Objective: identify which of 10 crystals that contain boron has a minimum direct gap of 2.3 eV, within 0.1 eV. The minimum direct gap is calculated with r2SCAN0 in VASP, one candidate at a time. Structures: relaxed in advance with PBE, not with the method used for these values. For guidance, the already known mean atomic mass of the candidates is tabulated below.

```
candidate,structure,mean atomic mass (u)
Sc3BN4,Cmc2_1,25.21
Al3BN4,Cmc2_1,18.47
NbBO4,I4_1/amd,27.95
BP,wurtzite,20.89
In3BN4,Cmc2_1,51.41
YGa2BN4,Pm,36.90
ScGa2BN4,Pm,31.41
GaBAs2,R3m,57.59
Al2B3Sb5,I-4m2,69.52
AlBN2,P-6m2,16.45
```

Earlier results for crystals that contain boron show that a higher mean atomic mass mostly goes with a smaller minimum direct gap. This guides the choice among crystals that contain boron.

The search starts with BP, which gives 4.4 eV. To bring the value down, a crystal with a higher mean atomic mass is taken: YGa2BN4, at 36.90 u. Its result is 4.0 eV. The result is above the target, so the next candidate has a higher mean atomic mass: GaBAs2, at 57.59 u. It gives 1.7 eV. From a straight line through the two latest results, the target corresponds to a mean atomic mass of about 52.19 u. The next candidate is In3BN4, at 51.41 u, with a result of 2.1 eV. The mean atomic mass window set by the results and the search rule, 36.90 u to 51.41 u, contains no untried candidate, so the search ends without a match. The closest result was for In3BN4, which gave 2.1 eV.